This section searches for the strain along [010] under uniaxial stress that brings the volume per atom of Si5Ge (C2/m) to 20.011 Å³, to within 0.020 Å³, using Tersoff calculations in LAMMPS. For this question the available settings are -4.5, -3, -1.5 and 0 %. No other values can be computed.

The result of the first run, at -1.5 %, is 20.283 Å³. Here the value is too high, and stretching a crystal usually gives it more volume. This points to -4.5 % as the next setting, which yields 20.000 Å³. This meets the target of 20.011 Å³ within the tolerance, and no further runs are needed. Interpolated between the runs, the setting that gives exactly 20.011 Å³ is close to -4.38 %.